## Volume per atom of AlGaIn2O6 (R3) as a function of strain along [1-100] under uniaxial stress

The target is a volume per atom of 10.952 Å³ for AlGaIn2O6 (R3), within 0.010 Å³. To find the strain along [1-100] under uniaxial stress that gives it, runs with MACE-MPA-0 in MACE were made. At present, runs can be set up at -2.4, -1.2, 0, +1.2 and +2.4 % only.

Starting at 0 %, the calculation yields 10.995 Å³. So far the value is too high. Since stretching a crystal usually gives it more volume, the next setting lies on the side that corrects this, and −1.2 % gives 10.946 Å³.

The target of 10.952 Å³ is met within the tolerance, and no further runs are needed. By interpolation, the value of exactly 10.952 Å³ corresponds to about −1.05 %.